# Finding the share of Al replaced by Ga that gives Al2InN3 (Cmc2_1) the wanted lattice parameter c

Here we search for the share of Al replaced by Ga that gives Al2InN3 (Cmc2_1) a lattice parameter c of 5.2112 Å, within 0.0060 Å. Each run is a calculation with PBEsol in the unnamed code. Only the settings 0, 25, 50, 75 and 100 % can be used for the runs, so we have to pick from this list.

The calculation at 100 % comes first and gives 5.3357 Å. Here is what we know so far: the first run used the end of the range, and its value is too high. The remaining settings all lie on one side of it. Trying 75 % next, we get 5.3057 Å. The value moved towards the target but did not reach it, so we continue to 25 % and get 5.2416 Å. A straight line through the last two runs reaches the target at about 1 %. The nearest setting available is 0 %, and it gives 5.2077 Å. This result is within the tolerance, and we are done after four runs.